## A chosen maximum zone-centre vibration frequency for ZrNiSn (half-Heusler), reached by varying the share of Ni replaced by Pd

We look for the share of Ni replaced by Pd that brings the maximum zone-centre vibration frequency of ZrNiSn (half-Heusler) to 209.53 cm⁻¹ (tolerance 1.00 cm⁻¹), calculating with PBE in the unnamed code. Only a fixed set of settings can be run here: 0, 25, 50, 75 and 100 %.

A first run at 50 % comes out at 218.55 cm⁻¹. That is too high. One run alone does not tell which way to go, so the next is at 100 %. It gives 202.02 cm⁻¹. The last two runs, joined by a straight line, point to about 77 %. So the next run is at 75 %, the nearest setting available, and it gives 209.80 cm⁻¹. Close enough to the target of 209.53 cm⁻¹. The search ends after three runs.